Selection of a crystal with a given effective electron mass from crystals that contain titanium

Among 13 crystals that contain titanium, a crystal with an effective electron mass of 1.43 mₑ (tolerance 0.08 mₑ) is sought. Candidates are calculated one after the other with LAK using VASP. The calculations were performed on structures previously relaxed at the PBE level.

Earlier calculations have given the minimum direct gap for every candidate. These values are collected below.

| candidate | minimum direct gap (eV) |
|---|---|
| Zr2TiPb3O9 (Amm2) | 3.48 |
| HfTiPb2O6 (R3m) | 3.34 |
| Ti2Ge3SnO9 (P4/mmm) | 2.57 |
| TiTaGaO6 (P4_2nm) | 2.46 |
| TiRuO3 (R3c) | 0.65 |
| KScTi2O6 (Amm2) | 3.76 |
| Ca3Ti2SnO9 (Amm2) | 3.57 |
| KLaTi2O6 (Amm2) | 3.15 |
| Sr3Ti2O7 (I4/mmm) | 2.77 |
| Mg2TiGeO6 (R3) | 3.89 |
| HfTi3S8 (P-4m2) | 0.58 |
| Sr2TiPbO6 (I4/m) | 2.09 |
| Ba3Ti2SnO9 (Amm2) | 2.99 |

Earlier results for crystals that contain titanium show that a larger minimum direct gap mostly goes with a larger effective electron mass. This is used to guide the choice of candidates.

1. For Sr2TiPbO6, the first candidate, an effective electron mass of 0.39 mₑ is calculated.
2. As the value lies below the target, KLaTi2O6 is selected, having a larger minimum direct gap of 3.15 eV. It gives 1.03 mₑ.
3. By a straight line through the last two points, the target lies near a minimum direct gap of 3.81 eV. KScTi2O6, with 3.76 eV, comes closest and gives 4.05 mₑ.
4. A straight line through the last two results puts the target at a minimum direct gap of about 3.23 eV. Of the remaining candidates, HfTiPb2O6 comes nearest (3.34 eV) and gives 1.46 mₑ.

The search is ended here, since this crystal is the one sought. It was found after four runs.